**Which of the crystals of two elements has the wanted mean nearest-neighbour distance**

Find which of 12 crystals of two elements has a mean nearest-neighbour distance within 0.03 Å of 2.76 Å. Each candidate is calculated in turn, using PET-OMat-S in UPET 0.3.1. Each candidate's mean atomic mass is already available and is listed here.

| candidate | mean atomic mass (u) |
|---|---|
| AgCl (zinc blende) | 71.66 |
| VN (WC type) | 32.47 |
| Sn3Sb4 (P6_3/m) | 120.45 |
| SrB6 (Pm-3m) | 21.78 |
| Rb2Te (antifluorite) | 99.51 |
| CoGe (P2_13) | 65.78 |
| CuIr (R-3m) | 127.88 |
| AlNi (Pnma) | 42.84 |
| Zr2Pd (I4/mmm) | 96.29 |
| NbW4 (Fmmm) | 165.65 |
| PdSe2 (Pa-3) | 88.12 |
| Cr3Ge (Pm-3n) | 57.15 |

For crystals of two elements, earlier results show the mean nearest-neighbour distance is mostly larger where the mean atomic mass is higher. That points the way.

The first candidate is CuIr. Its mean nearest-neighbour distance comes out at 2.66 Å. Too low, so NbW4 is tried next, with its higher mean atomic mass of 165.65 u. Result: 2.75 Å. That matches the target within the tolerance, and the search is complete after two runs.